The task is to find, among 12 films with (100) faces, one with an ionisation energy of 6.51 eV within 0.09 eV. The ionisation energy is calculated with r2SCAN+rVV10 in the unnamed plane-wave code, candidate by candidate. The table lists the band gap of each candidate as obtained in earlier calculations.

```
candidate         crystal structure             film  band gap (eV)
BaSrCa2Sb2O(100)               I4mm            9.6 Å          0.414
Li3PS4(100)                   I-42m            5.5 Å          3.094
Si5C(100)                     I-4m2  7.1 Å, H-capped          0.338
Mg2AlAgS4(100)                I-42m           11.3 Å          1.994
InTlS2(100)                  I4/mcm            3.9 Å          1.821
Cu2GeTeS2(100)                 Imm2            7.8 Å          0.451
Ca2SnO4(100)                   Pbam           14.3 Å          2.106
InHO2(100)                   Pmn2_1           13.3 Å          2.239
InAgS2(100)                  Pna2_1           10.5 Å          1.175
PbSe2(100)                   I4/mcm           12.8 Å          0.229
KLaTi2O6(100)                 I-42m           10.9 Å          2.803
CuSbS2(100)                    Pnma           15.0 Å          0.294
```

The choice is guided by earlier results for films with (100) faces: there, a larger band gap mostly means a higher ionisation energy.

Ca2SnO4(100) comes first and gives 5.82 eV. Since the value is too low, we pick KLaTi2O6(100), whose band gap is larger at 2.803 eV. The result is 6.51 eV. The calculation for KLaTi2O6(100) gives 6.51 eV, meeting the target. The search ends after two runs.